The question is which of these 11 films with (0001) faces has a surface energy of 0.35 J/m², within 0.06 J/m². The surface energy is calculated with LDA in GPAW 26.7.0, one candidate at a time.

Here is the mean nearest-neighbour distance of each candidate, taken from earlier calculations:

```
candidate,crystal structure,film,mean nearest-neighbour distance (Å)
Bi(0001),R-3m,7.7 Å,3.0388
In2S3(0001),R-3c,5.8 Å,2.4279
GeO2(0001),P3_121,9.4 Å,1.7487
KMo3S3(0001),P6_3/m,10.9 Å,2.5238
Mn3Ga(0001),P6_3/mmc,8.1 Å,2.3505
Ga2O3(0001),R-3c,9.0 Å,1.8927
BaPb3(0001),R-3m,22.6 Å,3.3189
LuOF(0001),R-3m,18.6 Å,2.2257
GeS2(0001),P3_221,9.2 Å,2.1666
La2O3(0001),P-3m1,5.9 Å,2.3899
Ge3N4(0001),P6_3/m,7.7 Å,1.7964
```

In earlier results for films with (0001) faces, the mean nearest-neighbour distance and the surface energy mostly move in opposite directions. A larger mean nearest-neighbour distance therefore points to a lower surface energy, and that guides the choice.

First up is LuOF(0001). Its surface energy comes out at 1.30 J/m². The last result lies above the target. Going to a larger mean nearest-neighbour distance, the choice is Bi(0001) with 3.0388 Å, giving 0.34 J/m². This is close enough to 0.35 J/m², and the search ends here after two runs.